ZrHfO4 (P-4m2): determination of the biaxial strain in the (001) plane that yields a target mean nearest-neighbour distance

The biaxial strain in the (001) plane at which the mean nearest-neighbour distance of ZrHfO4 (P-4m2) equals 2.080 Å within 0.002 Å is sought. Calculations are carried out with PBE in CP2K. The available settings are limited to -1.6, -0.8, 0, +0.8 and +1.6 %, and no runs are possible at other values.

The first run is made at 0 % and gives 2.064 Å. The value obtained so far is too low. Since stretching a crystal usually moves its atoms apart, the next run is made with +1.6 %, which gives 2.081 Å. At +1.6 %, the calculated value of 2.081 Å is sufficiently close to the target, so no further runs are needed. The setting at which exactly 2.080 Å would be reached is estimated at about +1.506 % by interpolating between the runs.